Using LAMMPS with spline MEAM, runs for Mo (bcc) at different values of strain along [001] under uniaxial stress are made until the mean nearest-neighbour distance comes within 0.001 Å of 2.733 Å. Runs can be done at -2.4, -1.2, 0, +1.2 and +2.4 % only.

Run 1, at 0 %, comes out at 2.743 Å.

With the value too high and the fact that stretching a crystal usually moves its atoms apart, -1.2 % is the next setting to run. It yields 2.738 Å.

The target should fall at about -2.4 %, going by a straight line through the last two runs. -2.4 % is the nearest available choice and gives 2.733 Å.

That is within tolerance, so the search stops here.